The pressure at which the band gap of MgTiO3 (R-3) reaches 3.64 eV, within 0.01 eV, was determined by calculations with PBEsol in VASP 6.6.1. The answer has to be looked for among 0, 2.5, 5 and 10 GPa, since runs are possible at these settings only.

First, a run at 0 GPa was made, giving 3.59 eV. Since the first run already used an extreme setting and its value came out too low, the search could only continue in one direction. The next run was made at 2.5 GPa, which gave 3.62 eV. The last two runs, joined by a straight line, reach the target at about 4.2 GPa. The run at 5 GPa, the nearest available setting, gave 3.64 eV. The target of 3.64 eV is met within the tolerance, so no further runs were needed.